Which of 13 crystals of space group R-3m has a density of 5.10 g/cm³, within 0.20 g/cm³? Calculations with PBEsol in VASP 6.6.1 answer this, one candidate at a time. For guidance we have the mean atomic mass of each candidate, which is known in advance and given in the following table.

| candidate | mean atomic mass (u) |
|---|---|
| Li3Ni3TeO8 | 30.2 |
| Ni2PI | 68.8 |
| LiSbSe2 | 71.7 |
| CaNi4O8 | 31.0 |
| LiBi | 108.0 |
| TiMoN2 | 43.0 |
| CdPbSe2 | 119.4 |
| AlGa4N5 | 37.6 |
| Ge2Pb3Te5 | 140.5 |
| NaCuBr2 | 61.6 |
| CuAg3Ru4 | 98.9 |
| InCuSn | 99.0 |
| CoNi2Cu2 | 60.7 |

The candidates are chosen with a rule drawn from earlier results for crystals of space group R-3m, in which those with a higher mean atomic mass have mostly shown a higher density. For the first candidate, CuAg3Ru4, the density is found to be 11.51 g/cm³. The value is above the target, and the next candidate is therefore Li3Ni3TeO8, whose mean atomic mass of 30.2 u is lower. Its result is 5.12 g/cm³. With this value inside the tolerance, the crystal in question has been found.